Which pressure gives HfSi2GeO8 (Pmmm) an effective electron mass of 0.565 mₑ, within 0.008 mₑ? Runs with r2SCAN in GPAW are used to find it. Runs are available only at 0, 5, 10 and 20 GPa.

Run one is at 0 GPa and gives 0.501 mₑ.

The starting setting was the most extreme one available. Its value fell short of the target. Settings on the far side do not exist, so the search moved the other way. With 5 GPa, the value is 0.527 mₑ.

A straight line through the last two results meets the target near 12.3 GPa. The run at 10 GPa gives 0.550 mₑ.

The step went the right way. It did not reach the target, so 20 GPa is next. It gives 0.590 mₑ.

The search ends without a match. The target of 0.565 mₑ falls between the results for 10 GPa and 20 GPa. These are adjacent settings. Neither is within the tolerance. 10 GPa comes closest, at 0.550 mₑ. Interpolating linearly gives about 13.7 GPa.